### Volume per atom of crystals that contain nickel: search for a target value

The task is to find which of 11 crystals that contain nickel has a volume per atom of 13.41 Å³, within 0.10 Å³. The volume per atom is calculated for one candidate at a time with SevenNet-0 in SevenNet. The following table lists the candidates with their mean atomic masses, which are known beforehand.

| candidate | mean atomic mass (u) |
|---|---|
| Fe2CoNi3B6 (Amm2) | 34.3 |
| Ni4SiGe (P-6m2) | 55.9 |
| NiRuGe (P4/nmm) | 77.5 |
| NiCu3 (R-3m) | 62.3 |
| Ni4Pt4Si7Ge (Pm) | 80.3 |
| CoNi2IrSi4 (Pm) | 60.1 |
| AlNi6Cu (P4/mmm) | 55.3 |
| CrNiAs (P-62m) | 61.9 |
| Co2NiPdSi3Ge (Pm) | 55.0 |
| NiPd (P-3m1) | 82.6 |
| Mg2Ni3P (R-3m) | 42.6 |

Among crystals that contain nickel, a higher mean atomic mass has mostly been found together with a larger volume per atom in earlier results. This trend is used to select candidates.

First run: Ni4Pt4Si7Ge, with a volume per atom of 14.04 Å³. Since the value is above the target, NiRuGe is chosen next for its lower mean atomic mass of 77.5 u. It yields 13.41 Å³. This is the required crystal. The search is complete after two runs.